## SnS2 (CdI2 type): adjusting biaxial strain in the (0001) plane to reach a prescribed mean nearest-neighbour distance

This search seeks the biaxial strain in the (0001) plane for which SnS2 (CdI2 type) has a mean nearest-neighbour distance of 2.567 Å, with a tolerance of 0.002 Å. Each run is an r2SCAN+D3(BJ) calculation performed in GPAW. Calculations are available only at the following settings: 0, +1, +2 and +3 %.

At +3 %, the initial calculation yields 2.599 Å.

The result up to this point is too high. Given that stretching a crystal usually moves its atoms apart, the setting +1 % is examined next. It gives 2.578 Å.

Drawing a straight line through the two most recent points, one expects the target at roughly 0.0 %. The run at 0 %, the nearest available setting, gives 2.568 Å.

This agrees with the target of 2.567 Å within the tolerance, and the search ends after three runs.